# How the share of Al replaced by Hg sets the lattice parameter a of ZrAl3 (I4/mmm)

The task: find the share of Al replaced by Hg at which ZrAl3 (I4/mmm) has a lattice parameter a of 4.0827 Å, give or take 0.0050 Å. Calculations with PBEsol, run in VASP, will answer it. Before you choose, check which settings are available. The calculations exist only for 0, 4.17, 8.33 and 16.67 %.

Our first try is at 4.17 %, and it gives 4.0080 Å. Too low so far. One run is not enough to tell the direction, so the next calculation is at 8.33 %, giving 4.0354 Å. Using a straight line through the two latest results, the estimate is about 15.5 %. The closest setting we can use is 16.67 %, and it yields 4.0834 Å. That is within the tolerance of the target, so the search is finished.